We looked among 9 single layers that contain chlorine for one whose ionisation energy came to 7.281 eV, within 0.040 eV, calculating one candidate after another with r2SCAN+rVV10 in VASP 6.6.1.

Previous calculations supplied the starting point, namely the mean nearest-neighbour distance of each candidate, listed here.

| candidate | mean nearest-neighbour distance (Å) |
|---|---|
| CrCl3 | 2.345 |
| CoCl2 | 2.427 |
| Bi2BrClO2 | 2.584 |
| CrClO | 2.092 |
| ScTeCl | 2.451 |
| Mg3ICl5 | 2.539 |
| ZrNCl | 2.338 |
| Sc2CCl2 | 2.436 |
| GaTeCl | 2.326 |

Among single layers that contain chlorine, a larger mean nearest-neighbour distance had mostly gone together with a higher ionisation energy in earlier results. The search made use of this.

1. First came GaTeCl, and its ionisation energy turned out to be 6.799 eV.
2. That was too low, so the next candidate had a larger mean nearest-neighbour distance: ScTeCl, with 2.451 Å. It gave 7.265 eV.

This was the crystal in question, since its value lay within the tolerance of the target.